## Finding the biaxial strain in the (0001) plane that gives HfTaSe4 (P-3m1) a target density

This search asks at which biaxial strain in the (0001) plane the density of HfTaSe4 (P-3m1) reaches 7.768 g/cm³, within 0.009 g/cm³. r2SCAN+D3(BJ) calculations in VASP answer it. A run is possible at 0, +0.5, +1 and +1.5 %, and at no setting in between or beyond.

The search begins at 0 %, which gives 7.947 g/cm³. So far the result is too high. Because stretching a crystal usually lowers its density, the next run uses +1 % and obtains 7.825 g/cm³. A linear estimate from the last two runs puts the target near +1.47 %. We run at +1.5 %, the closest setting available, and obtain 7.766 g/cm³. This value falls within the tolerance of the target, so the search ends here after three runs.

The following table records all runs from this section in the order they ran.

| strain (%) | density (g/cm³) |
|---|---|
| 0 | 7.947 |
| 1 | 7.825 |
| 1.5 | 7.766 |